Locating the wanted band gap among crystals of space group Cm that contain antimony

Task: find which of 15 crystals of space group Cm that contain antimony has a band gap of 0.76 eV, within 0.04 eV. The band gap is calculated for one candidate at a time with r2SCAN in GPAW. The table lists the formation energy for each candidate, taken from earlier calculations.

| candidate | formation energy (eV/atom) |
|---|---|
| Ga4SbAs3 | −0.3651 |
| Al8In2SbAs4P5 | −0.5719 |
| Ga3BSbAs3 | −0.1388 |
| InPtRuSb | −0.2673 |
| Al5InSb5As | −0.3111 |
| WMoSb2P2 | −0.0802 |
| Ga4Sb3As | −0.2789 |
| In6Sb2As2PN | −0.1696 |
| Pb2Sb2Te3S2 | −0.2843 |
| TaNbSb2 | −0.1232 |
| Al3Sb2P | −0.3858 |
| In6SbAsP4 | −0.3457 |
| Al2GaAuSb4 | −0.1168 |
| Al2GaIn2Sb5 | −0.2538 |
| BiSbTe2S | −0.2305 |

For crystals of space group Cm that contain antimony, the band gap is mostly smaller where the formation energy is higher, according to earlier results. The next candidate is chosen on this basis. Starting with In6Sb2As2PN, the result is 0.00 eV. Since the value is too low, the next candidate is Al3Sb2P, whose formation energy is lower (−0.3858 eV/atom). Result: 1.04 eV. The linear estimate from the last two results is a formation energy of about −0.3276 eV/atom. The closest candidate left is Al5InSb5As, at −0.3111 eV/atom, which gives 0.98 eV. Since the value is too high, the next candidate is Al2GaIn2Sb5, whose formation energy is higher (−0.2538 eV/atom). Result: 0.76 eV. With this crystal the target 0.76 eV is met, and the search ends after four runs.